For ScNbO4 (P-4m2), the pressure is sought that gives a lattice parameter a of 3.46 Å to within 0.01 Å. Each setting is evaluated with MACE-MPA-0 in MACE. Calculations are available only at 0, 4, 8 and 16 GPa, so the question can be answered only for these settings.

A first calculation is made at 0 GPa and gives 3.53 Å.

As the result is too high and pressure usually shortens the lattice parameters, the search moves to 8 GPa. That run gives 3.49 Å.

A linear estimate based on the last two results gives about 14.0 GPa. At 16 GPa, the nearest available setting, the value is 3.46 Å.

This lies within the tolerance, and the search ends.